**Crystals of the CdI2 type: search for a set density of states at the Fermi level**

The aim was to find which of 11 crystals of the CdI2 type had a density of states at the Fermi level of 1.19 states/eV per atom, within 0.05 states/eV per atom. The density of states at the Fermi level was calculated with PBEsol in VASP, one candidate at a time.

The following table gives the volume per atom of the candidates, as found in earlier calculations.

```
candidate,volume per atom (Å³)
VCo2,10.935
In2Au,22.454
Ta2C,13.630
Ag2Au,16.715
AuPd2,15.353
VFe2,11.031
MnCo2,9.981
VCr2,12.039
Cu2Au,13.611
NbCo2,12.907
Co2Ru,11.480
```

In earlier results for crystals of the CdI2 type, those with a larger volume per atom had mostly shown a lower density of states at the Fermi level. The candidates were selected on this basis.

1. Calculation began with MnCo2, whose density of states at the Fermi level came out at 1.56 states/eV per atom.
2. Since the value was above the target, the search moved to a larger volume per atom with VCr2, at 12.039 Å³, which gave 1.08 states/eV per atom.
3. A linear estimate from the last two results placed the target near a volume per atom of 11.567 Å³. The closest remaining candidate was Co2Ru, at 11.480 Å³, which gave 1.39 states/eV per atom.

The search was stopped at this point. Judged by the results and by the rule behind the search, the crystal sought should have had a volume per atom from 11.480 Å³ to 12.039 Å³. None of the untried candidates lay within these bounds. The closest value recorded, 1.08 states/eV per atom, belonged to VCr2.